The search seeks, among 11 crystals of space group Amm2, one with a minimum direct gap of 2.801 eV to within 0.100 eV, calculating each candidate in turn with PBEsol in VASP. Earlier calculations give the following volumes per atom for the candidates.

| candidate | volume per atom (Å³) |
|---|---|
| KYHf2S6 | 24.05 |
| SnH5CBr3N2 | 17.36 |
| TaVIn2O8 | 14.19 |
| HfPbO3 | 14.06 |
| Mg3CdTe4 | 35.20 |
| SrTi3Pb2O9 | 12.16 |
| LaNbPb2O6 | 17.55 |
| BaSiO3 | 13.15 |
| CaZn2CdO4 | 14.79 |
| VIn2PO8 | 12.87 |
| TaNbAg2O6 | 16.73 |

Among crystals of space group Amm2, a larger volume per atom has mostly gone with a smaller minimum direct gap in earlier results. The choice of candidates follows this rule.

The first candidate, VIn2PO8, gives a minimum direct gap of 2.961 eV.

To lower the result, HfPbO3, with a larger volume per atom of 14.06 Å³, is calculated next: 2.792 eV.

This crystal is therefore the one sought, and the search ends.